Out of 12 crystals that contain zinc, we wanted the one whose minimum direct gap is 2.58 eV, give or take 0.07 eV. Each candidate was calculated in turn with HSE06, using VASP. Before these calculations, the structures were relaxed with PBE, which is a different method from the one used for the values here. Before starting, we already had the mean atomic mass for all candidates, given in the following table.

| candidate | mean atomic mass (u) |
|---|---|
| Zn5Cd2Te6S (R3m) | 96.38 |
| MgZnTe2 (Pmn2_1) | 86.22 |
| Zn2SeS (P-4m2) | 60.45 |
| MgZn2O3 (P3m1) | 33.84 |
| ZnTe (P6_422) | 96.49 |
| ZnSiN2 (R3m) | 30.37 |
| ZnCdSnO4 (Pmma) | 51.50 |
| ZnCd3Te4 (P-43m) | 114.13 |
| ZnAl2O4 (spinel) | 26.19 |
| MgZn2GeO4 (P3m1) | 36.46 |
| Zn5Te3Se2 (I-4m2) | 86.76 |
| Mg2Zn3Se5 (R3m) | 63.96 |

The choice is guided by earlier results for crystals that contain zinc: in those, a higher mean atomic mass mostly came with a smaller minimum direct gap.

1. The first candidate is ZnTe, and its minimum direct gap comes out at 1.10 eV.
2. The result is below the target. I therefore moved to a crystal with a lower mean atomic mass, namely Zn2SeS (60.45 u), which gives 2.65 eV.

This crystal is the answer, since its result is within the tolerance of the target.